Locating the pressure at which GaAs (zinc blende) reached the desired density

Calculations with PBEsol in GPAW were made to find at which pressure the density of GaAs (zinc blende) would come to 5.290 g/cm³, with a tolerance of 0.007 g/cm³. Only the settings 0, 0.5, 1, 1.5 and 2 GPa were open to calculation.

The value obtained in the first run, at 0 GPa, was 5.215 g/cm³. Because pressure raises the density, and the value up to this point was too low, 0.5 GPa was taken as the next setting. It yielded 5.252 g/cm³.

By a linear estimate through the last two points, the target lay at about 1.01 GPa. At 1 GPa, the nearest setting that could be used, the result was 5.287 g/cm³. This lay within the tolerance of the target, and the search ended there after three runs.